Problem: at which biaxial strain in the (10-10) plane does the strain normal to the plane of HfMoN2 (P-3m1) reach 1.228 %, to within 0.100 %? This is answered by calculations with r2SCAN in the unnamed plane-wave code. The available settings are -1.6, -0.8, +0.8 and +1.6 %. Runs cannot be performed anywhere else.

We start at -0.8 % and obtain 0.596 %.

The current result is too low. Given that a crystal that is stretched in a plane usually gets thinner across it, -1.6 % is the sensible next choice, and it yields 1.235 %.

This is within the tolerance of the target, so the search ends here.